The aim is a density of 3.54 g/cm³ (tolerance 0.06 g/cm³) for NaYS2 (R-3m), to be reached by adjusting the share of S replaced by Se. All runs are carried out with SevenNet at the SevenNet-0 level. Only the settings 0, 33.3, 50, 83.3 and 100 % can be used for runs.

The first run, at 83.3 %, gives 4.12 g/cm³. Too high a value is obtained, and with one run alone the direction cannot be judged. A second run at 33.3 % gives 3.57 g/cm³. With this result inside the tolerance, the search is complete after two runs.